Our goal is a volume per atom of 14.94 Å³ for VAl3 (I4/mmm), within 0.03 Å³, and the setting we can change is the strain along [110] under uniaxial stress. We find it by running r2SCAN calculations in the unnamed code. To answer this, we work with a short list of settings: 0, +1.5, +3 and +4.5 %. No other settings can be used for the runs.

We begin at 0 %. This first run gives 14.44 Å³.

The value so far is too low. We know that stretching a crystal usually gives it more volume, so the next setting should lie on the side this points to. We try +1.5 %, which gives 14.61 Å³.

A straight line through the last two runs reaches the target at about +4.4 %. The nearest setting available is +4.5 %, and it gives 14.94 Å³.

Because this is within the tolerance, the search is finished after three runs.

Here is a summary of each run in this example, in the same order as they were carried out.

```
strain (%)  volume per atom (Å³)
0                          14.44
1.5                        14.61
4.5                        14.94
```